The aim was to find the biaxial strain in the (100) plane for which the mean nearest-neighbour distance of SiGe2Sn (P-4m2) equals 2.529 Å to within 0.001 Å. To this end, PBE calculations were run with VASP. For this search, computations are limited to the settings -0.75, 0, +0.75 and +1.5 %.

The first run, at 0 %, gave 2.514 Å. So far the result is too low. It is known that stretching a crystal usually moves its atoms apart. Accordingly, +1.5 % is chosen as the next setting, and 2.529 Å is obtained. The target of 2.529 Å is thus met within the tolerance, and the search is ended after two runs.